### Which of the crystals of 5 elements has the required band gap

Target: a band gap of 5.942 eV, within 0.100 eV, among 14 crystals of 5 elements. Candidates were calculated one by one with PBE in the unnamed plane-wave code. Earlier calculations give the formation energy of each candidate:

| candidate | structure | formation energy (eV/atom) |
|---|---|---|
| Ga6SbAs3PN | Cm | −0.188 |
| Mg2Zn3CdSe3S3 | P31m | −0.882 |
| In4Co5NiAgPd | Pmm2 | 0.178 |
| Cs4NbBiBr4Cl8 | C2/m | −1.562 |
| Na4SiGeSO5 | Cm | −1.804 |
| AlInHgTe2Se2 | C2 | −0.456 |
| Sc2AlGaB2N6 | Cm | −0.931 |
| Sc8Al2GaInN12 | P-1 | −1.368 |
| Pb4TeSeSO | P2/m | −0.502 |
| Ba3Ca3GaBiO2 | P-4m2 | −1.366 |
| CaCdAg4I2N2 | I4/mmm | 0.065 |
| Al2In2BiSbP2 | Pc | −0.097 |
| KBe2BO3F2 | R32 | −2.834 |
| Cd4SiGeSn2O12 | R-3 | −1.461 |

Among earlier results for crystals of 5 elements, those with a higher formation energy mostly have a smaller band gap, which guides the choice here.

Starting with Cd4SiGeSn2O12, we obtain 0.893 eV.

Below the target, hence a lower formation energy: KBe2BO3F2, with −2.834 eV/atom, gives 6.011 eV.

That identifies the crystal sought, and no further candidates are needed.